# Dependence of the volume per atom of TiSi2O6 (C2) on the biaxial strain in the (001) plane

At what biaxial strain in the (001) plane does the volume per atom of TiSi2O6 (C2) come to 15.089 Å³, within 0.040 Å³? To find out, calculations were run with PBEsol in VASP 6.6.1. Calculations are available only at the settings -1.6, -0.8, 0, +0.8 and +1.6 %.

The initial run is made at +0.8 % and gives 14.967 Å³. The value so far is too low. Since stretching a crystal usually gives it more volume, the next run used +1.6 %, which gave 15.172 Å³. The search ends without a suitable setting. The target of 15.089 Å³ falls between the results for the neighbouring settings +0.8 % and +1.6 %, yet both lie outside the tolerance. The nearest result is that of +1.6 %, at 15.172 Å³, and linear interpolation places the target at about +1.28 %.